Task: find the shear strain ε_xy that brings the minimum direct gap of CaSe (rock salt) to 2.69 eV (tolerance 0.01 eV). Method: PBEsol, program: the unnamed code. The set of settings for which results can be obtained is limited to 0, +0.29, +0.57, +0.86, +1.14, +1.43, +1.71 and +2 %.

At +0.57 %, the first run yields 2.80 eV. The value lies above the target. With only one run, the direction is unknown, so +1.71 % is tried next. It yields 2.70 eV. This meets the target 2.69 eV within the tolerance. The search ends, having taken two runs.